### Screening crystals that contain aluminium by maximum zone-centre phonon frequency without LO shift

Search across 12 crystals that contain aluminium. Target maximum zone-centre phonon frequency without LO shift: 325 cm⁻¹ ± 20 cm⁻¹. Each candidate is run with PET-MAD-S 1.6 in UPET. Bulk modulus of the candidates, from earlier calculations:

| candidate | bulk modulus (GPa) |
|---|---|
| Al7As6P (R3) | 70 |
| AlGaBP3 (P3m1) | 98 |
| Al2InBSb4 (P3m1) | 54 |
| ScAl2Ga3N6 (P3m1) | 185 |
| Al6InAs6P (Imm2) | 68 |
| Al2GaSbAs2 (P3m1) | 60 |
| Al3Ga4InSb8 (R3m) | 48 |
| Al6Sb3As2P (Pm) | 60 |
| AlInTeC (R3m) | 56 |
| LiAlSn (half-Heusler) | 50 |
| Al2GaIn2N5 (Cm) | 176 |
| LiAlCd2Se4 (I-42m) | 43 |

Among crystals that contain aluminium, earlier results link a higher bulk modulus to a higher maximum zone-centre phonon frequency without LO shift in most cases. The search uses this to pick the next candidate. Starting point Al2GaSbAs2, result 368 cm⁻¹. Result too high. Next candidate Al3Ga4InSb8, bulk modulus 48 GPa, lower than before. Result 319 cm⁻¹. This crystal is the one the search was looking for.